For Ti4Al3CoCu8 (P4/mmm), the question is what pressure gives a density of 6.713 g/cm³, within 0.030 g/cm³. Runs at different settings were calculated in SevenNet with SevenNet-l3i5. No settings other than 0, 4, 8, 12 and 16 GPa can be used in the calculations.

At 0 GPa, the first calculation gives 6.375 g/cm³. At this stage the value is too low. Since pressure raises the density, the search moved to 8 GPa, and the calculation there gave 6.728 g/cm³. This value is within the tolerance, so 8 GPa is the answer, with 6.728 g/cm³. In total, two runs were needed. If the runs are interpolated, the setting for exactly 6.713 g/cm³ comes out as about 7.66 GPa.